For TaS2 (single layer), the share of S replaced by Te was sought at which the work function equals 4.915 eV, within 0.030 eV. The answer was obtained from LDA calculations in VASP 6.6.1. All structures used here had first been relaxed with PBEsol. Runs can only be carried out at the following settings: 0, 33.3, 66.7 and 100 %.

First, a run at 0 % was made, giving 5.372 eV. Since the first run already used an extreme setting and its value came out too high, the search could only continue in one direction. The next run was made at 66.7 %, which gave 4.697 eV. From a straight line through the last two runs, the target is expected at about 45 %. The closest available setting is 33.3 %, and it gave 4.928 eV. This agrees with the target of 4.915 eV within the tolerance. In total, three runs were made.